## The ionisation energy of sheets that contain molybdenum and the search for a target value

Which of 8 sheets that contain molybdenum has an ionisation energy of 5.57 eV, within 0.04 eV? To find out, the ionisation energy is calculated with PBE0@PBE in GPAW for one candidate at a time. The atomic positions and cell shapes had already been relaxed with PBE before the present calculations.

We begin from the band gap of the candidates, taken from earlier calculations and given in the table that follows.

```
candidate  band gap (eV)
WMoS4               2.97
WMoTe4              2.21
Mo3Te4Se2           2.32
WMoSe4              2.68
MoS2                2.83
Mo3Te2Se4           2.44
MoSe2               2.60
MoTe2               2.18
```

The search is guided by a trend seen in earlier results for sheets that contain molybdenum, namely that those with a larger band gap mostly also have a higher ionisation energy.

Starting with WMoTe4, we obtain an ionisation energy of 5.28 eV. The result lies below the target, and we therefore turn to a crystal with a larger band gap: Mo3Te2Se4, whose band gap is 2.44 eV. It gives 5.56 eV. With this value inside the tolerance, the search is complete after two runs, and this crystal is the one sought.